Among 10 arsenic vacancies in crystals that contain arsenic, we look for one whose defect formation energy comes to 4.02 eV within 0.08 eV, calculating the defect formation energy with MACE-MPA-0+D3(BJ) in MACE 0.3.16 for one candidate after another.

The outward shift of the neighbours of each candidate is already known from earlier calculations and is listed in the following table.

\begin{tabular}{lrrr}
\hline
candidate & crystal structure & defect & mean outward shift of neighbours (Å) \\
\hline
GaInAsP & Cm & As vacancy (site 3 of 3), cell of 23 atoms & -0.437 \\
CoAs3 & Im-3 & As vacancy, cell of 31 atoms & 0.100 \\
GaIn4As5 & R3m & As vacancy (site 1 of 5), cell of 29 atoms & -0.536 \\
Li3As & P6/mmm & As vacancy, cell of 31 atoms & 0.023 \\
In4AsPN2 & I-42m & As vacancy, cell of 31 atoms & -0.381 \\
Ga3As2P & P3m1 & As vacancy (site 1 of 2), cell of 23 atoms & -0.433 \\
Al4In4Sb5As3 & R3m & As vacancy (site 2 of 3), cell of 47 atoms & -0.206 \\
Ga5As3N2 & Imm2 & As vacancy (site 1 of 2), cell of 29 atoms & -0.355 \\
Al3In2SbAs4 & R3m & As vacancy (site 3 of 4), cell of 29 atoms & -0.497 \\
BAs & wurtzite & As vacancy, cell of 35 atoms & 0.317 \\
\hline
\end{tabular}

The candidates are chosen with a rule drawn from earlier results for arsenic vacancies in crystals that contain arsenic, in which those with a larger outward shift of the neighbours have mostly shown a higher defect formation energy.

1. We begin with the As vacancy in In4AsPN2, for which the calculation gives 1.24 eV.
2. The value is below the target, and the next candidate is therefore the As vacancy in BAs, whose outward shift of the neighbours of 0.317 Å is larger. Its result is 3.98 eV.

The value lies within the tolerance, so this is the crystal the search was meant to find.